For ZnCd2SnO4 (Pmm2), the strain along [001] under uniaxial stress is sought at which the volume per atom comes to 15.505 Å³, within 0.005 Å³. Each run is a calculation with PBE+D3(BJ) in GPAW. The set of settings at which calculations were possible is limited to -1.5, -1, -0.5 and 0 %.

Calculated at 0 %, the value is 15.610 Å³. The search has so far produced a value that is too high. As stretching a crystal usually gives it more volume, the next run is made at -1 %, which returns 15.536 Å³. A linear estimate from the last two runs places the target near -1.42 %. The closest setting that can be used is -1.5 %, and there the value is 15.502 Å³. The target is thus reached within the tolerance, and the search ends here.

For reference, the table below lists every run discussed so far, arranged in the order of execution.

| strain (%) | volume per atom (Å³) |
|---|---|
| 0 | 15.610 |
| -1 | 15.536 |
| -1.5 | 15.502 |